## Finding the biaxial strain in the (010) plane that gives TaW3Se8 (Pmm2) a target volume per atom

The question is at which biaxial strain in the (010) plane the volume per atom of TaW3Se8 (Pmm2) reaches 20.6 Å³, within 0.1 Å³. This is answered by calculations with rev-vdW-DF2 in VASP. It should be kept in mind that calculations are possible at -1.6, -0.8, 0, +0.8 and +1.6 % and at no other settings.

A first calculation was made at 0 %, giving 20.9 Å³. The value so far is too high. Since stretching a crystal usually gives it more volume, the next run uses −0.8 %, which gives 20.6 Å³. With this, the tolerance is satisfied and the search was stopped.